### Exercise: finding a wanted band gap among crystals of space group C2/m

Our target is a band gap of 1.595 eV, with a tolerance of 0.070 eV. The candidates are 11 crystals of space group C2/m. We compute their band gaps one by one with r2SCAN+rVV10 in the unnamed plane-wave code. The mean atomic mass of each candidate is already known. It is listed below.

```
candidate	mean atomic mass (u)
Ta8Nb2C5	112.90
H4C9N2O	9.76
TaPt5	192.73
TaPt2S6	84.83
ZrPtS4	69.09
HfSnSeS3	78.73
Mg4Cd3O7	39.03
TiPtS4	61.86
HfPtS4	83.64
Mg4HfTiO8	32.25
Ti3TaMn4	68.04
```

For crystals of space group C2/m, earlier results link the mean atomic mass to the band gap. A higher mean atomic mass mostly comes with a smaller band gap. The search follows this trend. First we take Ta8Nb2C5. Its band gap is 0.000 eV. The last result lies below the target. We pick Mg4Cd3O7, since its mean atomic mass of 39.03 u is lower. Its result is 1.627 eV. That is close enough to 1.595 eV. This crystal is our answer.